**Screening crystals that contain gallium for a given band gap**

The aim is to find, among 10 crystals that contain gallium, one whose band gap equals 4.815 eV within 0.080 eV. Candidates are calculated one at a time with AK13, using VASP 6.6.1. Structural relaxation had been carried out with r2SCAN before the present calculations.

The mean atomic mass, known beforehand for all candidates, is given in the table below.

```json
[
  {"candidate": "AlGa3InN5", "structure": "R3m", "mean atomic mass (u)": 42.1},
  {"candidate": "SrGa2Ge2O8", "structure": "P-3", "mean atomic mass (u)": 38.5},
  {"candidate": "AlGa2As2P", "structure": "Imm2", "mean atomic mass (u)": 57.9},
  {"candidate": "Ga3B2As5", "structure": "R3m", "mean atomic mass (u)": 60.5},
  {"candidate": "AlGa3InP5", "structure": "R3m", "mean atomic mass (u)": 50.6},
  {"candidate": "AlGa3InAs5", "structure": "R3m", "mean atomic mass (u)": 72.6},
  {"candidate": "GaAgO2", "structure": "R-3m", "mean atomic mass (u)": 52.4},
  {"candidate": "ScAl2GaN4", "structure": "P2/m", "mean atomic mass (u)": 28.1},
  {"candidate": "Ga3B2Sb5", "structure": "R3m", "mean atomic mass (u)": 84.0},
  {"candidate": "GaInN2", "structure": "Cm", "mean atomic mass (u)": 53.1}
]
```

The choice of candidates follows a trend from earlier results for crystals that contain gallium: a higher mean atomic mass mostly comes with a smaller band gap.

The calculation begins with AlGa3InP5 and yields 2.043 eV. To raise the result, we select SrGa2Ge2O8, with a lower mean atomic mass of 38.5 u. Its value is 4.806 eV. This crystal is therefore the one sought, found after two runs.